**Finding the pressure at which AlRh (CsCl type) has a desired mean nearest-neighbour distance**

The aim was to find the pressure at which AlRh (CsCl type) attained a mean nearest-neighbour distance of 2.5313 Å within 0.0030 Å. Calculations were performed with rSCAN in GPAW. Only the settings 0, 5, 10 and 15 GPa were available for the calculations.

The search began at 0 GPa, which gave 2.5865 Å. The value obtained so far was too high. Since pressure usually brings the atoms closer together, the search moved to 10 GPa, which gave 2.5492 Å. A straight line through the last two runs reached the target at about 14.8 GPa. The nearest available setting, 15 GPa, gave 2.5331 Å. This met the target of 2.5313 Å within the tolerance, completing the search after three runs.

For reference, the complete set of runs is tabulated below in the order of execution.

```
pressure (GPa)	mean nearest-neighbour distance (Å)
0	2.5865
10	2.5492
15	2.5331
```